**Which of the films with (110) faces has the wanted ionisation energy?**

We look for a crystal among 13 films with (110) faces whose ionisation energy is 5.246 eV, within 0.100 eV. The ionisation energy is calculated with PBE, using GPAW 26.7.0, for one candidate after the other. Note the two steps: the structures were relaxed with PBEsol, and the properties were calculated afterwards with a different method.

Earlier calculations give the band gap for every candidate, as shown in the following table.

\begin{tabular}{lrrr}
\hline
candidate & crystal structure & film & band gap (eV) \\
\hline
BeTe(110) & zinc blende & 13.9 Å & 1.49 \\
Pb3TeSe2(110) & I4/mmm & 6.2 Å & 0.95 \\
NaC(110) & I4\_1/acd & 7.1 Å & 3.36 \\
SnC(110) & zinc blende & 3.6 Å, H-capped & 3.22 \\
CdSnAs2(110) & I-42d & 8.6 Å & 0.63 \\
NaBr(110) & rock salt & 4.2 Å & 3.91 \\
BeO(110) & P4\_2/mnm & 11.4 Å & 5.94 \\
TiPdSi(110) & half-Heusler & 10.3 Å & 0.16 \\
SiO2(110) & rutile & 11.9 Å & 3.87 \\
AlCuTe2(110) & I-42d & 6.4 Å & 0.22 \\
In2Ge2O7(110) & C2/m & 10.5 Å & 1.65 \\
Na2PS3(110) & C2/m & 5.6 Å & 2.96 \\
MgCdSe2(110) & I-42d & 17.0 Å & 1.84 \\
\hline
\end{tabular}

We can narrow the search with a trend seen in earlier results for films with (110) faces: those with a larger band gap mostly also have a higher ionisation energy.

The search starts with In2Ge2O7(110), which gives 7.262 eV.

Too high. The next choice is TiPdSi(110), with a smaller band gap of 0.16 eV, and it yields 4.136 eV.

Drawing a straight line through the previous two points, the target should be near a band gap of 0.69 eV. The nearest remaining candidate is CdSnAs2(110), at 0.63 eV, which gives 4.906 eV.

The linear estimate from the last two results is a band gap of about 0.84 eV. The closest remaining candidate is Pb3TeSe2(110), with 0.95 eV, and it yields 4.255 eV.

Here the rule of thumb fails: the result for Pb3TeSe2(110) lies further from the target. Other things besides the band gap matter, and we go on. Since the result is below the target, we look for a larger band gap. BeTe(110), at 1.49 eV, gives 5.198 eV.

With a result this close to 5.246 eV, this crystal is the answer, found after five runs.